LiHO (P4/nmm): finding the number of layers that gives the wanted ionisation energy

Goal: an ionisation energy of 4.91 eV for LiHO (P4/nmm), within 0.01 eV, by adjusting the number of layers. Calculations: PBE+D3(BJ), the unnamed code. The only settings available for runs are 1, 2, 3 and 5 layers.

At 3 layers the result is 4.95 eV. Since the result is too high and I could not yet tell which way to move, I tried 1 layer: 5.12 eV. This went the wrong way, and the next run is at 5 layers instead, with 4.91 eV. That is within the tolerance, so the search ends here.